For Rb2HgF4 (I4/mmm), which pressure brings the mean nearest-neighbour distance to 2.346 Å? We accept a result within 0.001 Å. Calculations are done with PET-OMAD-S, using UPET. Only 0, 0.5, 1, 1.5 and 2 GPa can be used as settings.

The search begins at 0 GPa, where the value is 2.374 Å. The value so far is too high. Since pressure usually brings the atoms closer together, the next setting is 0.5 GPa. It gives 2.367 Å. Draw a straight line through the last two points. It hits the target near 2.00 GPa. The next run is at 2 GPa and gives 2.346 Å. This meets the target of 2.346 Å. The search took three runs.